In this part I wanted to find out at which biaxial strain in the (0001) plane the mean nearest-neighbour distance of Si4Ge7Sn (P3m1) reaches 2.4847 Å, within 0.0005 Å. To answer this I ran calculations with GFN1-xTB in tblite 0.8.0. I could only run the calculations at 0, +1, +2 and +3 %.

My first run, at 0 %, gave 2.4789 Å. The value so far was too low. Since stretching a crystal usually moves its atoms apart, I moved to +2 %, which gave 2.4864 Å. One of the runs at 0 % and +2 % was above the target and the other below, so I chose +1 % between them and got 2.4848 Å. The result is within the tolerance, which ended the search after three runs.